# Reaching a chosen minimum direct gap in Na2CO3 (C2/m) by adjusting biaxial strain in the (100) plane

Calculations with revPBE+D3(BJ) in SIESTA 5.4.2 are used to determine the biaxial strain in the (100) plane at which the minimum direct gap of Na2CO3 (C2/m) comes to 4.32 eV, within a tolerance of 0.01 eV. In answering it, we can draw only on calculations at 0, +1.2, +2.4 and +3.6 %, the settings at which runs are possible.

At 0 %, the initial run gives a value of 4.45 eV. With the first setting at the end of the range giving a value that is too high, there is only one direction left in which to look. The search therefore continues with +2.4 %, which yields 4.32 eV. At +2.4 % we obtain 4.32 eV, close enough to 4.32 eV, so the search is complete after two runs.